We searched for the share of Hf replaced by Ti that brought the density of states near the Fermi level of Hf8C5 (R-3m) to 0.428 states/eV per atom, within 0.006 states/eV per atom, using PBEsol calculations in GPAW. Structural relaxation had been carried out earlier with r2SCAN, and the relaxed structures were used as given. Calculations were possible only at 0, 12.5, 50, 75 and 100 %, so the search was restricted to these settings.

Starting at 100 %, the calculation returned 0.519 states/eV per atom. The first result, obtained at the end of the available range, was too high. Only one direction was left to search, and 75 % was tried next. It gave 0.486 states/eV per atom. Since the last step had not gone far enough, the next run was at 50 %. The result was 0.472 states/eV per atom.

The result improved but still missed the target, so the search moved further, to 12.5 %, giving 0.425 states/eV per atom. This met the requirement, and no further runs were made. An interpolation between the runs gave about 14.9 % as the setting for exactly 0.428 states/eV per atom.